At which pressure does the lattice parameter c of ZnO (wurtzite) reach 5.170 Å, within 0.004 Å? This question is answered by calculations with PET-OMAD-S in UPET 0.3.1. Only the settings 0, 2, 4 and 8 GPa can be used in the calculations.

At 0 GPa, the calculation yields 5.217 Å. It is known that pressure usually shortens the lattice parameters. With the present value too high, the search therefore continues with 4 GPa, and the result is 5.173 Å. Since this is within the tolerance, the search is complete.